**Finding the biaxial strain in the (001) plane at which Na3ScF6 (P2_1/c) reaches a target volume per atom**

For Na3ScF6 (P2_1/c), the biaxial strain in the (001) plane is varied until the volume per atom comes to 13.442 Å³, within 0.030 Å³. The calculations use PBEsol in VASP. Calculations are limited to -2, -1, 0, +1 and +2 %.

A first calculation at −2 % yields 12.825 Å³. Because stretching a crystal usually gives it more volume, a value that is too low calls for a move toward 0 %. That run gives 13.110 Å³. From the last two runs, a linear estimate gives roughly +2.3 %. The closest setting that can be used is +2 %. It yields 13.442 Å³. This is within the tolerance, and the search ends after three runs.

All runs from the text above, in order of execution, are collected in the table below.

```
strain (%)  volume per atom (Å³)
−2                        12.825
0                         13.110
2                         13.442
```